For LaAlO3 (R-3c), find the biaxial strain in the (0001) plane that gives a mean nearest-neighbour distance of 2.033 Å, within 0.001 Å. Method PBE+D3(BJ), program CP2K. The settings are limited to -0.5, 0, +0.5 and +1 %.

Start at +1 %, giving 2.038 Å. Stretching a crystal usually moves its atoms apart. With the value too high, this points to +0.5 %, which gives 2.033 Å. The target of 2.033 Å is met within tolerance, so the search stops here.